**Finding the strain along [0001] under uniaxial stress that gives TeSeO6 (R-3) the minimum direct gap we want**

We want the strain along [0001] under uniaxial stress at which the minimum direct gap of TeSeO6 (R-3) reaches 0.974 eV, within 0.010 eV, and we find it with PBEsol calculations in the unnamed code. Here the calculations cover -1.2, 0, +1.2 and +2.4 % and no other settings.

We start at −1.2 % and get 1.247 eV. Starting at an end of the range, we get a value that is too high. That leaves one direction to search in. +1.2 % comes next and gives 1.075 eV. The linear estimate from the last two runs puts the target at about +2.6 %. So we go to +2.4 %, the nearest setting we have, which gives 0.976 eV. That is within the tolerance, so we stop here after three runs.

Here are all the runs we just went through, in the order we made them.

```
strain (%),minimum direct gap (eV)
-1.2,1.247
1.2,1.075
2.4,0.976
```